### Minimum direct gap across crystals that contain antimony

There are 10 crystals that contain antimony to choose from. We want one whose minimum direct gap is 1.425 eV, to within 0.050 eV. The minimum direct gap is calculated for each candidate in turn, with the unnamed code at the r2SCAN+rVV10 level. We already have volumes per atom for all candidates from earlier calculations. They are listed below.

| candidate | volume per atom (Å³) |
|---|---|
| Sr2Sb2S3O2 (C2/m) | 21.6 |
| Al4SbAsP2 (R3m) | 23.0 |
| Bi2Sb2Te3S3 (Pm) | 29.8 |
| Al4SbAsP2 (I-42m) | 23.0 |
| GaAlSb2 (P-4m2) | 28.8 |
| NbFeSb (half-Heusler) | 17.2 |
| Sb2As4Te8S (C2/m) | 28.9 |
| YPtSb (half-Heusler) | 23.5 |
| GeBi3SbTe7 (P3m1) | 33.0 |
| Sb2TeSe (P3m1) | 30.1 |

We pick candidates using earlier results for crystals that contain antimony. In that group, a larger volume per atom mostly means a smaller minimum direct gap.

We start with Al4SbAsP2 (I-42m). The result is 1.374 eV. The result is below the target. The next candidate should have a smaller volume per atom. We take Sr2Sb2S3O2, whose volume per atom is 21.6 Å³, and get 1.408 eV. This crystal meets the target of 1.425 eV within the tolerance. We stop here, after two runs.